### The work function of TaNbN2 (P-6m2) as a function of thickness of a film with (11-20) faces

Using vdW-DF-cx in SIESTA 5.4.2, we search for the thickness of a film with (11-20) faces that gives TaNbN2 (P-6m2) a work function of 3.96 eV, within a tolerance of 0.01 eV. The crystal structures had been relaxed beforehand, using r2SCAN. Keep in mind that the runs are limited to 4.4, 5.9, 7.3 and 8.8 Å.

A first run at 8.8 Å comes out at 4.02 eV. We started at the edge of the range and landed too high. From here the search can only go one way, so we try 7.3 Å. This gives 4.01 eV. That step went the right way but not far enough, so we go further, to 5.9 Å. It gives 3.96 eV. This lands close enough to 3.96 eV, and we stop.